Calculations at the PET-OMAD-S level in UPET 0.3.1 are used here to find at which share of Pt replaced by Rh the lattice parameter a of Pt (fcc) equals 3.91 Å, within 0.01 Å. Runs are possible only at the following settings: 0, 25, 50, 75 and 100 %.

At 75 %, the first result is 3.81 Å. The result lies below the target. To find out which way to move, a second run is made at 50 %, giving 3.84 Å.

Next comes 0 %, further along the same direction, because the last step was too small. The result is 3.91 Å. Here the result falls within the tolerance around the target 3.91 Å, and the search ends.

Listed here, in the order they were made, are all the runs covered in this report.

```
share replaced (%)  a (Å)
75                   3.81
50                   3.84
0                    3.91
```